The goal is a width of the top valence band of 2.13 eV for CdS (zinc blende), within 0.02 eV. We change the isotropic strain and calculate the width of the top valence band with PBE, using the unnamed code. Only the settings -2.5, -2, -1, -0.5, 0, +1, +1.5, +2, +2.5 and +3 % can be used for the runs.

We start at 0 %. The result is 2.02 eV. This falls short of the target. One point is not enough to choose a direction. At +2 % we get 1.83 eV. We draw a straight line through the last two results. It meets the target at about −1.16 %. We run at −1 %, the closest setting we have, and get 2.12 eV. This is close enough to 2.13 eV. We stop after three runs.